## WBr2O2 (Pmma): minimum direct gap against strain along [100] under uniaxial stress

At which strain along [100] under uniaxial stress does the minimum direct gap of WBr2O2 (Pmma) reach 0.67 eV, within 0.01 eV? Calculations with rev-vdW-DF2 in VASP 6.6.1 answer this. We can run the calculation at -1, -0.5, 0, +0.5 and +1 % only.

We begin at 0 % and get 0.74 eV.

This is above the target. With only one run, the direction is unclear. So we also run at +0.5 %. The result is 0.67 eV.

That is close enough. The search took two runs.